Fermi velocity screening across crystals of space group P-6m2

The task is to find which of 13 crystals of space group P-6m2 has a Fermi velocity of 7.53 ×10⁵ m/s, within 0.20 ×10⁵ m/s. Single-candidate runs with WC in Elk are used. The crystal structures were relaxed beforehand with PBEsol. The following table gives the mean atomic mass, known beforehand, for every candidate.

| candidate | mean atomic mass (u) |
|---|---|
| NiRu2Mo | 89 |
| TiTaSi2 | 71 |
| HfMoN2 | 76 |
| TiWN2 | 65 |
| NiIrRu2 | 113 |
| AlAu2Sn | 135 |
| BaAuAs | 136 |
| TiMoN2 | 43 |
| NiPtRu2 | 114 |
| SrPtSb | 135 |
| AgAu2Sn | 155 |
| TiNbN2 | 42 |
| LaPtSb | 152 |

The selection uses a trend seen in earlier results for crystals of space group P-6m2: a higher mean atomic mass mostly comes with a higher Fermi velocity.

Run 1: TiNbN2, Fermi velocity 2.44 ×10⁵ m/s. This is too low, so a crystal with a higher mean atomic mass is next: NiPtRu2, with a mean atomic mass of 114 u. It gives 3.12 ×10⁵ m/s. Too low. Moving to a higher mean atomic mass, LaPtSb (152 u) is calculated next and gives 3.77 ×10⁵ m/s. The value is below the target. The next candidate, AgAu2Sn, has a higher mean atomic mass (155 u) and gives 7.55 ×10⁵ m/s. This meets the target within the tolerance, and the search among the crystals ends here.